Question: which of 12 films that contain antimony has an ionisation energy of 2.7 eV, within 0.1 eV? The ionisation energy is calculated for one candidate at a time with PBEsol in the unnamed plane-wave code.

Earlier calculations give the mean nearest-neighbour distance for every candidate, as listed below.

```
candidate          crystal structure                     film  mean nearest-neighbour distance (Å)
ScGe2SbTe5(010)                   Cm                   11.9 Å                                 2.78
Li3SbO4(100)                  I4/mmm                    6.2 Å                                 1.98
Al2B3SbN6(11-20)                   –   8 Å, Sb at the surface                                 1.62
Rh4SbAs3Te4(001)                   –  12 Å, Sb at the surface                                 2.49
Ga2InSb2As(11-20)               P3m1                    8.6 Å                                 2.58
GaIn4Sb5(11-20)                  R3m                    9.1 Å                                 2.76
Sr2MgSb2(100)                 Cmc2_1                    7.1 Å                                 2.98
InCdSbS(11-20)                   R3m                   11.0 Å                                 2.58
Li9Bi2Sb(001)                   Immm                   21.0 Å                                 2.78
SrCaSb(100)                   I4/mmm                    9.7 Å                                 3.22
ScNiSb(110)             half-Heusler                   19.2 Å                                 2.57
In3SbAsP(100)                   Imm2                    8.7 Å                                 2.61
```

For films that contain antimony, earlier results link a larger mean nearest-neighbour distance to a lower ionisation energy in most cases. The choice of candidates follows that trend.

Sr2MgSb2(100) was calculated first and gives 3.8 eV.

With the result too high, the search moves to SrCaSb(100), whose mean nearest-neighbour distance is 3.22 Å, a larger value. It yields 2.6 eV.

Since this crystal fits, the search stops after two runs.